This entry searches for the biaxial strain in the (001) plane at which the strain normal to the plane of Cu3AsS4 (Pmn2_1) is -0.8 %, allowing 0.1 %. r2SCAN calculations in VASP supply the values. For reference, the settings that can be run are -1.6, -0.8, +0.8 and +1.6 %. Values in between cannot be computed directly.

Starting at -1.6 %, the calculation gives 0.9 %. The value so far is too high. Since a crystal that is stretched in a plane usually gets thinner across it, the next run moves to -0.8 %, which gives 0.4 %. A linear estimate from the last two points puts the target near +1.12 %. I run at +0.8 %, the closest setting, and get -0.4 %. The straight line through the two latest points crosses the target at roughly +1.60 %. At +1.6 %, the nearest setting, the value is -0.8 %. The target of -0.8 % is now met within the tolerance, so the search ends after four runs.